The aim is to find, among 9 crystals that contain cadmium, one with a band gap of 1.92 eV, within 0.20 eV. Candidates are calculated one by one with GLLB-SC in GPAW. Structure relaxation was done separately, with PBEsol, before these calculations. The mean atomic mass of each candidate is already known and is listed below.

| candidate | mean atomic mass (u) |
|---|---|
| CdPb4SeS4 (Cm) | 114.84 |
| Cd7HgTe8 (Cm) | 125.52 |
| MgZnCd2TeS3 (P1) | 67.29 |
| BaCdCl2F2 (R-3m) | 59.77 |
| BeCd3Se2S2 (P3m1) | 71.04 |
| CdTe (P6_422) | 120.00 |
| CdAl2O4 (spinel) | 32.91 |
| Cd4Te3Se (Cc) | 113.93 |
| Cd2SnO4 (Pbam) | 58.22 |

For crystals that contain cadmium, previous results link a higher mean atomic mass to a smaller band gap in most cases, which informs the next choice.

For Cd7HgTe8, the first candidate, the band gap comes out as 1.17 eV.

Since the value is below the target, a candidate with a lower mean atomic mass follows: CdPb4SeS4, at 114.84 u. Result: 1.48 eV.

The value is below the target, so Cd4Te3Se comes next. Its mean atomic mass, 113.93 u, is lower, and its result is 1.27 eV.

The result for Cd4Te3Se moved away from the target, against the rule of thumb. Mean atomic mass alone does not decide the outcome. The search continues. To bring the value up, BeCd3Se2S2 is taken next, with a lower mean atomic mass of 71.04 u. It gives 2.01 eV.

It matches the target of 1.92 eV. Search complete after four runs.